### Finding the share of In replaced by Al that gives InAs (zinc blende) a chosen entropy at 298 K

Calculations with PBEsol in VASP 6.6.1 are used to find the share of In replaced by Al at which InAs (zinc blende) has an entropy at 298 K of 30.66 J/(K·mol of atoms), to within 0.60 J/(K·mol of atoms). At settings other than 0, 25, 50, 75 and 100 %, no runs could be done.

The first run, at 25 %, gives 36.23 J/(K·mol of atoms). The value is too high. Since a single run does not show the direction, a second run follows at 0 %, giving 39.15 J/(K·mol of atoms). From a straight line through the last two runs, the target should be reached near 73 %. The run at 75 %, the nearest available setting, gives 30.47 J/(K·mol of atoms). This meets the target within the tolerance, which ended the search.

The runs described so far are summarised below in the order in which they were made.

| share replaced (%) | entropy at 298 K (J/(K·mol of atoms)) |
|---|---|
| 25 | 36.23 |
| 0 | 39.15 |
| 75 | 30.47 |